Identification of a crystal with a target electron affinity among films that contain tellurium

Among 11 films that contain tellurium, one is to be found whose electron affinity equals 3.906 eV within a tolerance of 0.040 eV. The candidates are calculated one after another, with HSE06 in VASP 6.6.1. The geometries were taken from an earlier relaxation carried out with PBE.

Earlier calculations give the band gap of the candidates, which is tabulated below.

| candidate | crystal structure | film | band gap (eV) |
|---|---|---|---|
| Cd3TeSeS(010) | Cm | 8.8 Å | 2.305 |
| AlCuTe2(110) | I-42d | 10.8 Å | 1.691 |
| Sc2GeTe2Se2(100) | Imm2 | 8.5 Å | 1.122 |
| Mg4TeSe3(11-20) | R3m | 4.3 Å | 3.735 |
| BaTe(110) | rock salt | 10.0 Å | 2.327 |
| GeSnTeSe(11-20) | R3m | 6.4 Å | 0.947 |
| MgHg2Te2Se(100) | I-4m2 | 6.9 Å | 1.522 |
| Mg2TeSe(10-10) | – | 7 Å, Se at the surface | 2.319 |
| Cd2TeSe(11-20) | P3m1 | 9.1 Å | 2.233 |
| MgZnTe2(100) | Pmn2_1 | 8.9 Å | 3.106 |
| Ge2PbTe3(11-20) | – | 13 Å, Pb at the surface | 0.862 |

Earlier results for films that contain tellurium show that those with a larger band gap mostly have a smaller electron affinity. This is used to guide the choice of the next candidate.

1. AlCuTe2(110) is calculated first. The result is 3.978 eV.
2. Since the result exceeds the target, the next candidate should have a larger band gap. Cd2TeSe(11-20) is chosen (2.233 eV), and 3.886 eV is obtained.

This crystal meets the target within the tolerance, and no further candidates are examined after two runs.